We searched 9 crystals that contain yttrium for a crystal whose bulk modulus equals 52.20 GPa to within 5.00 GPa, calculating one candidate at a time with SevenNet-0 in SevenNet 0.13.0. The volume per atom of each candidate, known from earlier calculations, is listed below.

```
candidate   structure  volume per atom (Å³)
Na3Y3Se5S          Cm                  25.6
YSc2InN4         Cmmm                  12.7
YSc2AlO6          R-3                  12.1
YNbO4            P2/c                  12.7
LaGdY10            Cm                  33.0
Y4TiNi3O12        P-1                  11.3
YTi2CuO6       Pmn2_1                  11.6
Na2YS2F          Cmmm                  21.9
YScIn2N4           Cm                  13.1
```

Among crystals that contain yttrium, earlier results showed that the bulk modulus was mostly lower where the volume per atom was larger, and candidates were chosen accordingly.

1. For YSc2AlO6, the first crystal calculated, the result was 144.15 GPa.
2. Since the value exceeded the target, the next candidate had a larger volume per atom. This was Na2YS2F (21.9 Å³), which gave 53.50 GPa.

With this result, the crystal that was looked for had been found.